The task here is to find, among 8 crystals of space group Imma that contain oxygen, a crystal whose mean nearest-neighbour distance is 1.896 Å within 0.010 Å. Each candidate is calculated in turn with SevenNet-l3i5 in SevenNet. Before the search begins, the mean atomic mass is known for all candidates. The values are listed below.

| candidate | mean atomic mass (u) |
|---|---|
| LaYHf2O7 | 63.34 |
| MgGaInO4 | 38.98 |
| Y2ZrHfO7 | 50.87 |
| MgAlGaO4 | 26.43 |
| SrTiO3 | 36.70 |
| AlInO3 | 37.96 |
| MgZnGeO4 | 32.33 |
| VO2 | 27.65 |

Among crystals of space group Imma that contain oxygen, a higher mean atomic mass mostly goes with a larger mean nearest-neighbour distance, as earlier results show. This tells us which candidates to try first.

Starting with AlInO3, we obtain a mean nearest-neighbour distance of 1.959 Å. We are above the target, so a crystal with a lower mean atomic mass comes next. For MgZnGeO4, with 32.33 u, the value is 1.892 Å. The result agrees with the target within the tolerance, so the search ends with this crystal.